**Finding the strain along [010] under uniaxial stress at which NaGe2N3 (Cmc2_1) reaches a wanted volume per atom**

This search targets a volume per atom of 12.51 Å³ (within 0.01 Å³) for NaGe2N3 (Cmc2_1), varying the strain along [010] under uniaxial stress. All runs use PBE in the unnamed code. Runs can be performed at -2.25, -1.5, -0.75 and 0 %, but not at any intermediate setting.

Starting at 0 %, we obtain 12.60 Å³. The result so far is too high. Since stretching a crystal usually gives it more volume, we move to -1.5 %, which gives 12.50 Å³.

This is within the tolerance, so the search ends here after two runs. Between the calculated points, a value of exactly 12.51 Å³ corresponds to about -1.350 %.